The question is this. At which biaxial strain in the (0001) plane does the elastic constant C12 of ZnO (wurtzite) reach 105.55 GPa, within 1.00 GPa? We answer it with calculations using PBEsol in Quantum ESPRESSO. Runs can only be made at 0, +1.2, +2.4 and +3.6 %.

We start at 0 %. The result is 126.82 GPa.

The first setting tried was the outermost one available. The value it produced was too high. Only one direction is left open. The next run uses +2.4 % and returns 113.28 GPa.

From the last two points, a straight line predicts the target at roughly +3.8 %. At +3.6 %, the nearest available setting, we get 105.68 GPa.

The result lies within the tolerance, so no further runs are needed.

Here are all the runs from this text, set out in order. The first row is the first run made.

```json
[
  {"strain (%)": 0, "C12 (GPa)": 126.82},
  {"strain (%)": 2.4, "C12 (GPa)": 113.28},
  {"strain (%)": 3.6, "C12 (GPa)": 105.68}
]
```